We are looking for a crystal with a band gap of 2.140 eV, give or take 0.100 eV, among 10 crystals of space group P4/mmm. Each candidate is calculated in turn with r2SCAN, using GPAW 26.7.0.

The formation energy of each candidate is known from earlier calculations:

```
candidate	formation energy (eV/atom)
PtRhMo6	0.010
CaHfAl2O6	-3.160
NbAlC2	-0.162
Ba3Ti2SnO9	-3.059
BaSr2Sn3O9	-2.456
TaNbCN	-0.881
NbCo2Ir	-0.236
SrZr2PbO6	-3.115
La2LuAlO6	-3.434
WMoSe6	0.165
```

As a guide: in earlier results for crystals of space group P4/mmm, a higher formation energy usually came with a smaller band gap.

We begin with BaSr2Sn3O9. Its band gap is calculated as 1.931 eV. Since that is too low, Ba3Ti2SnO9 is run next for its lower formation energy (-3.059 eV/atom). It gives 2.191 eV. That matches the target of 2.140 eV. Search closed after two runs.